Among 11 crystals of space group P-3m1 that contain oxygen, one with a density within 0.10 g/cm³ of 6.48 g/cm³ is sought. Calculations with MACE-MPA-0 in MACE are run for one candidate at a time.

The following table lists the known mean atomic mass of each candidate.

```
candidate	mean atomic mass (u)
HfV2O6	42
NaCoO2	28
LaAlO3	43
ScIn2BiO6	58
Ti2NbO6	32
NaAu3O2	108
ZrSn2Pb3O9	73
Gd2SeO2	85
Sr3Zr2HfO9	51
Li2AlGaO4	22
AlGa3Cu4O8	39
```

Earlier results for crystals of space group P-3m1 that contain oxygen show that those with a higher mean atomic mass mostly have a higher density. This guides the choice of candidates.

The search begins with Li2AlGaO4, which gives 3.39 g/cm³. Too low. The search turns to ZrSn2Pb3O9, whose mean atomic mass of 73 u is higher, and finds 8.44 g/cm³. A linear estimate from the last two results gives a mean atomic mass of about 53 u. With 51 u, Sr3Zr2HfO9 is the closest of the remaining crystals, and it yields 5.83 g/cm³. Drawing a straight line through the last two points, the target lies near a mean atomic mass of 56 u. The closest candidate left is ScIn2BiO6, at 58 u, with a result of 6.65 g/cm³. The search closes here with no crystal found, after four runs. Expected range for mean atomic mass, from the results and the search rule: 51 u to 58 u. No candidate that is still untried lies within it. Closest result: 6.65 g/cm³, for ScIn2BiO6.